Which of 8 films that contain magnesium has a band gap of 3.69 eV, within 0.20 eV? Candidates are calculated one after another with PBE, run in VASP 6.6.1. The candidates and their mean nearest-neighbour distance, taken from earlier calculations:

```
candidate,crystal structure,film,mean nearest-neighbour distance (Å)
Mg3Br4F2(100),I4/mmm,7.8 Å,2.277
CaMgS2(001),–,"10 Å, Ca at the surface",2.614
Mg2Zn3Cd3(111),–,"10 Å, Zn at the surface",2.959
MgCd2Te3(11-20),P3m1,7.0 Å,2.796
MgCO3(110),Pnma,9.4 Å,1.440
Mg2Sn(111),antifluorite,7.9 Å,2.884
MgSiN2(11-20),P3m1,6.2 Å,1.769
Mg3SeO2(11-20),P-3m1,9.9 Å,2.124
```

The choice was guided by earlier results for films that contain magnesium: where the mean nearest-neighbour distance is larger, the band gap is mostly smaller.

The first candidate is MgSiN2(11-20), with a band gap of 1.82 eV.

Since the last value falls short of the target, a candidate with a smaller mean nearest-neighbour distance is chosen. MgCO3(110) (1.440 Å) gives 3.80 eV.

This crystal is the one sought, and the search ends.